The task is to find the biaxial strain in the (100) plane at which Zr2TiTaSe8 (C2/m) has a volume per atom of 22.59 Å³, within 0.05 Å³. I use PBE+D3(BJ) calculations in VASP for it. The available runs cover -1.5, -0.75, 0, +0.75 and +1.5 %, with nothing in between.

My first run is at +0.75 %. It gives 22.73 Å³. At this point the result is too high, and stretching a crystal usually gives it more volume. That points to -0.75 %, and the run there gives 22.20 Å³. The target sits between what -0.75 % and +0.75 % give. I run 0 %, between them, which gives 22.47 Å³. Although 22.59 Å³ falls between the results for the neighbouring settings 0 % and +0.75 %, neither of them comes within the tolerance, so the search ends without a match. Of the two, 0 % comes closest with 22.47 Å³, and interpolating linearly between them puts the target near +0.35 %.